Target: a density of 5.509 g/cm³ for In6WO12 (R-3), to within 0.100 g/cm³, by varying the share of In replaced by Al. Calculations were done with PBE in VASP. We can carry out calculations at 0, 16.7, 50, 83.3 and 100 %, and at no other settings.

The run at 0 % comes out at 7.255 g/cm³.

Starting from an extreme setting gave a value above the target. That leaves only the settings on one side, and 50 % comes next, at 6.175 g/cm³.

A straight line through the last two runs reaches the target at about 81 %. The nearest available setting is 83.3 %, which gives 5.493 g/cm³.

That is within the tolerance of the target, so the search stops here.